### Finding the strain along [001] under uniaxial stress that gives ZrHf2SnO8 (P1) its wanted volume per atom

At which strain along [001] under uniaxial stress does the volume per atom of ZrHf2SnO8 (P1) reach 11.72 Å³, within 0.01 Å³? Calculations with PBEsol in VASP 6.6.1 answer this. Only the settings 0, +0.8, +1.6 and +2.4 % are available for a run, and the search stays within them.

The first run, at 0 %, gives 11.59 Å³. The current result is too low. Since stretching a crystal usually gives it more volume, the next run moves to +0.8 %, which gives 11.63 Å³. A linear estimate from the last two runs puts the target near +2.60 %. We run the nearest available setting, +2.4 %, and obtain 11.71 Å³. With this value inside the tolerance, no further run is needed.

The table below lists every run described above, in the order in which we make them.

```
strain (%)	volume per atom (Å³)
0	11.59
0.8	11.63
2.4	11.71
```